The band gap of K5AuI2O2 (Pbam) was calculated with VASP 6.6.1 at the PBE0 level for several values of the pressure, until a value of 4.505 eV was reached within 0.020 eV. Prior to these calculations, all structures were relaxed at the PBEsol level. No runs are possible at settings other than 0, 1, 2 and 4 GPa.

A first run at 0 GPa gave 4.207 eV.

The first run was performed at an end of the range of settings and fell short of the target. The remaining candidates therefore lay on one side only, and the calculation was repeated with 2 GPa, giving 4.511 eV.

Agreement within the tolerance was thereby reached after two runs, and the search was ended.